### Which of the crystals of four elements meets a target density

Here we search 13 crystals of four elements for a density of 2.86 g/cm³, to within 0.10 g/cm³. Each candidate is calculated in turn with PW91, using SIESTA.

Already known for all candidates is the mean atomic mass, listed below.

\begin{tabular}{lrr}
\hline
candidate & structure & mean atomic mass (u) \\
\hline
Cu2AuAsTe4 & P-42m & 114 \\
Hf2TiMoO8 & Cm & 52 \\
Hg6Te2SeS3 & P3m1 & 136 \\
Sr4GeTe4Se & R3m & 101 \\
SrCaHf2O6 & P4/mmm & 58 \\
Zr2SiGeO8 & I-4 & 34 \\
CsRbZrF6 & P3m1 & 47 \\
ZrHfCuP & P2\_1/m & 91 \\
MgHg4SeS4 & R3m & 103 \\
AlInSbP & P3m1 & 74 \\
Cs2Sn2Br3Cl3 & Amm2 & 85 \\
Sr2ZrHfO6 & P4/mmm & 54 \\
Li4SiGeO6 & Cm & 19 \\
\hline
\end{tabular}

The choice is guided by a trend seen earlier for crystals of four elements: those with a higher mean atomic mass tend to have a higher density.

Candidate one is AlInSbP, and it gives 4.30 g/cm³. Above target. Next is CsRbZrF6, chosen for its lower mean atomic mass (47 u), and it gives 4.18 g/cm³. The result is above the target. Moving to a lower mean atomic mass, we try Li4SiGeO6 (19 u), which gives 2.92 g/cm³. This crystal fits the target, and the search ends here.